The question here is at which share of S replaced by Se the lattice parameter a of Cu3AsS4 (P-43m) reaches 5.52 Å, within 0.02 Å. Calculations with r2SCAN-L in VASP 6.6.1 answer it. Since the calculations can only be done at 0, 25, 50, 75 and 100 %, the question really comes down to which of these settings gets closest.

Starting at 25 %, the value is 5.36 Å.

This is below the target. With only one point it is not clear in which direction to move, so I tried 0 % next, which gives 5.28 Å.

A straight line through the last two runs reaches the target at about 75 %. The nearest setting available is 75 %, which gives 5.52 Å.

Since this is within the tolerance, the search is finished, with three runs in total.